For TaMoSe2S2 (P-6m2), the biaxial strain in the (0001) plane is varied until the density is within 0.03 g/cm³ of 6.88 g/cm³. All runs use PBE+D3(BJ) in the unnamed plane-wave code. The permitted settings are -2.4, -1.2, 0, +1.2 and +2.4 %. No other values can be requested.

The first run, at 0 %, gives 7.18 g/cm³.

The current value is too high. Since stretching a crystal usually lowers its density, the next setting is +1.2 %, which gives 7.04 g/cm³.

The last two runs, joined by a straight line, give an estimate of +2.6 %. At +2.4 %, the nearest setting available, the result is 6.90 g/cm³.

This value meets the target within the tolerance, and the search is finished after three runs.